Controlling the density of GaCuS2 (R-3m) with the share of Ga replaced by Al: a worked exercise

The task is to find the share of Ga replaced by Al that brings the density of GaCuS2 (R-3m) to 3.5 g/cm³, within 0.1 g/cm³. Each run is a calculation with PET-OMAD-S in UPET. The calculations are limited to the settings 0, 33.3, 66.7 and 100 %.

Step 1: run at 66.7 %. The value is 3.8 g/cm³. That is too high. A single point does not show the trend. A run at 0 % gives 4.3 g/cm³.

That step was in the wrong direction. We turn around and run at 100 %. It yields 3.5 g/cm³. The tolerance is met. The search took three runs.